We search for the share of Pd replaced by Pt at which the entropy at 298 K of PdTe2 (CdI2 type) reaches 41.3 J/(K·mol of atoms) within 0.1 J/(K·mol of atoms), using PBEsol calculations in VASP. The available settings are limited to 0, 33.3, 66.7 and 100 %.

The first run, at 100 %, gives 40.6 J/(K·mol of atoms). The result at the extreme setting lies below the target, which leaves settings on a single side. Of these, 33.3 % is the next to run, and it returns 41.3 J/(K·mol of atoms). This satisfies the tolerance, and the search concludes.